### Biaxial strain in the (001) plane needed for a chosen in-plane stress in Na2CO3 (C2/m)

At which biaxial strain in the (001) plane does the in-plane stress of Na2CO3 (C2/m) reach 2.41 GPa, within 0.30 GPa? Calculations with PBE in VASP 6.6.1 are used to find out. Runs can be done only at -2.4, -1.2, +1.2 and +2.4 %, and at no other settings.

The first run, at -1.2 %, gives -1.36 GPa. The value so far is too low. Since more stretching needs more tensile stress, the next run uses +1.2 %, which gives 1.27 GPa. A linear estimate from the last two runs points to about +2.2 %. The closest setting we can use is +2.4 %, and it gives 2.43 GPa. That is within tolerance of the target, so the search stops here after three runs.